### InAs (zinc blende): setting the minimum direct gap through the choice of thickness of a film with (110) faces

The question is at which thickness of a film with (110) faces the minimum direct gap of InAs (zinc blende) reaches 0.9 eV, within 0.1 eV. I approached it with PBE calculations in GPAW 26.7.0. Runs are possible at 4.4, 8.8, 13.1 and 17.5 Å and at no other settings.

At 13.1 Å, the calculation gives 0.5 eV. Because the result is too low and the trend is not yet known, I ran a second calculation at 17.5 Å. The result was 0.4 eV.

Reversing the direction, the calculation at 4.4 Å yielded 1.8 eV. The next setting, 8.8 Å, lies between 4.4 Å and 13.1 Å, whose results bracket the target. It gave 0.9 eV. The result is within the tolerance, which ends the search after four runs.